For Ti2ZnPd (P4/mmm), we look for the biaxial strain in the (001) plane at which the density equals 7.405 g/cm³ to within 0.004 g/cm³. Each run uses PBEsol in the unnamed plane-wave code. Only the settings -3, -2, -1 and 0 % can be computed, and the search is restricted to them.

We start at 0 % and obtain 7.349 g/cm³.

Setting -1 % is tried next and gives 7.381 g/cm³. The choice follows from the last result being too low, since stretching a crystal usually lowers its density.

Drawing a straight line through the last two points gives about -1.8 %. The nearest setting we can use, -2 %, yields 7.408 g/cm³.

That meets the target of 7.405 g/cm³ within the tolerance. The search ends after three runs.